### Search for the biaxial strain in the (010) plane that gives ZrHfCN (Cm) a target volume per atom

The question is at which biaxial strain in the (010) plane the volume per atom of ZrHfCN (Cm) reaches 12.65 Å³, within 0.03 Å³. Calculations with r2SCAN in VASP 6.6.1 answer it. The set of accessible settings is limited to 0, +1, +2 and +3 %.

A first run at 0 % gives 12.27 Å³. Status: the value is too low. Known relation: stretching a crystal usually gives it more volume. Next setting: +2 %. Result: 12.64 Å³. This lies within the tolerance. The search ends after two runs.